## Selection by mean nearest-neighbour distance among crystals that contain bismuth

The 9 crystals that contain bismuth are searched for a mean nearest-neighbour distance of 2.86 Å, within 0.03 Å, by calculating one candidate at a time with vdW-DF-cx in SIESTA 5.4.2.

Known mean atomic mass of the candidates:

<table>
<tr><th>candidate</th><th>structure</th><th>mean atomic mass (u)</th></tr>
<tr><td>GaInBiBr</td><td>P6_3mc</td><td>118.4</td></tr>
<tr><td>SrTiNi2Bi2</td><td>R3m</td><td>111.8</td></tr>
<tr><td>In2Au3SnBi3</td><td>P3m1</td><td>174.0</td></tr>
<tr><td>Bi2S2O</td><td>P4/nmm</td><td>99.6</td></tr>
<tr><td>NbBiO4</td><td>Cmmm</td><td>61.0</td></tr>
<tr><td>AlRuBi2O6</td><td>P4/mmm</td><td>64.2</td></tr>
<tr><td>TiAlBi2O6</td><td>P4/mmm</td><td>58.9</td></tr>
<tr><td>Pb4Bi2O</td><td>I4/mmm</td><td>180.4</td></tr>
<tr><td>Ca3BiN</td><td>Pm-3m</td><td>68.6</td></tr>
</table>

Earlier results for crystals that contain bismuth show that a higher mean atomic mass mostly goes with a larger mean nearest-neighbour distance. This guides the choice among the candidates. The first candidate is NbBiO4, with a mean nearest-neighbour distance of 2.05 Å. Too low. Next is In2Au3SnBi3, whose mean atomic mass is higher at 174.0 u, giving 2.91 Å. The result is too high, so GaInBiBr follows, with a lower mean atomic mass of 118.4 u. It yields 2.79 Å. Search ended without a match after three runs. From the results and the search rule, the wanted crystal should have a mean atomic mass between 118.4 u and 174.0 u, but no untried candidate falls in that range. Closest result: In2Au3SnBi3, at 2.91 Å.